Goal: find the share of Co replaced by Ni at which the lattice parameter a of MnAlCoSi (F-43m) reaches 5.596 Å, within 0.001 Å. Calculated with r2SCAN in the unnamed code. We can compute at 0, 25, 50 and 75 % and at no other settings.

Initial setting 25 %. Got 5.592 Å. Under the target. A second setting is needed, 75 %. Result is 5.605 Å.

From a straight line through the last two results: about 40 %. Nearest setting, 50 %, gives 5.598 Å. 25 % and 50 % are neighbours, and the target of 5.596 Å falls between their results. Neither is close enough. The search ends without a match. Best is 50 %, at 5.598 Å. Linear interpolation gives about 42 % for the target.

Table of runs, in order:

```json
[
  {"share replaced (%)": 25, "a (Å)": 5.592},
  {"share replaced (%)": 75, "a (Å)": 5.605},
  {"share replaced (%)": 50, "a (Å)": 5.598}
]
```